## The bulk modulus of crystals with the cubic perovskite structure: a search for a given value

Which of 9 crystals with the cubic perovskite structure has a bulk modulus of 180 GPa, within 7 GPa, is examined here with optB88-vdW in SIESTA, the bulk modulus being calculated for one candidate at a time.

The formation energy of each candidate, known from earlier calculations, is listed in the following table.

| candidate | formation energy (eV/atom) |
|---|---|
| KPbCl3 | −1.69 |
| GaBiO3 | −1.55 |
| RbHgBr3 | −1.42 |
| CaTaO3 | −3.25 |
| LaGaO3 | −2.93 |
| TaPbO3 | −2.46 |
| KHgCl3 | −1.45 |
| BaTaO3 | −3.40 |
| SrTaO3 | −3.38 |

In earlier results for crystals with the cubic perovskite structure, crystals with a higher formation energy were mostly found to have a lower bulk modulus, and this was taken into account in choosing the next candidate.

The search is begun with SrTaO3, giving 190 GPa.

This result is too high, so a crystal with a higher formation energy is taken next: CaTaO3, with a formation energy of −3.25 eV/atom. It gives 195 GPa.

The result for CaTaO3 moved away from the target, contrary to the rule of thumb, so the formation energy alone does not decide the outcome. The search is nevertheless continued. To lower the result, a crystal with a higher formation energy is selected: LaGaO3 (−2.93 eV/atom). Its calculation yields 180 GPa.

The target of 180 GPa is reached within the tolerance, and the search was completed after three runs with this crystal.